Matching a wanted electron affinity within single layers that contain sulfur

The 9 single layers that contain sulfur are searched for an electron affinity of 4.9 eV, within 0.1 eV, by calculating one candidate at a time with SCAN in VASP 6.6.1. All calculations use structures relaxed earlier with PBE.

Values of band gap for the candidates, taken from earlier calculations:

| candidate | band gap (eV) |
|---|---|
| SnSeS | 1.180 |
| Ga2In4Se3S3 | 1.828 |
| Al2SeS | 2.370 |
| ZrHf2Se3S3 | 1.045 |
| As4Se3S3 | 0.874 |
| PtSnS4 | 1.573 |
| Pb4SO3 | 1.760 |
| Bi2S3 | 1.280 |
| Ga2S3 | 0.799 |

In earlier results for single layers that contain sulfur, the electron affinity is mostly smaller where the band gap is larger. Candidates are chosen accordingly.

1. For ZrHf2Se3S3, the first candidate, the electron affinity is 5.1 eV.
2. This is too high, so a crystal with a larger band gap comes next: SnSeS, with 1.180 eV. It gives 5.3 eV.
3. With SnSeS, the result moves away from the target despite its band gap. The search proceeds. To bring the value down, PtSnS4 with a larger band gap (1.573 eV) is calculated next: 4.9 eV.

The value falls inside the tolerance, so the search stops with this crystal.